# Control of the biaxial strain in the (010) plane to set the band gap of NaLi7O4 (Cm)

The target is a band gap of 4.166 eV ± 0.010 eV for NaLi7O4 (Cm). The biaxial strain in the (010) plane is varied and each setting is evaluated with PBEsol in Quantum ESPRESSO. Calculations are available only at the following settings: -0.5, 0, +0.5 and +1 %.

The first setting, 0 %, yields 4.315 eV. The value exceeds the target, and the direction of change is not yet known. A run at +0.5 % gives 4.243 eV. The linear estimate is +1.03 %. The nearest setting, +1 %, is calculated next and gives 4.171 eV. The target of 4.166 eV is thus reached within tolerance after three runs.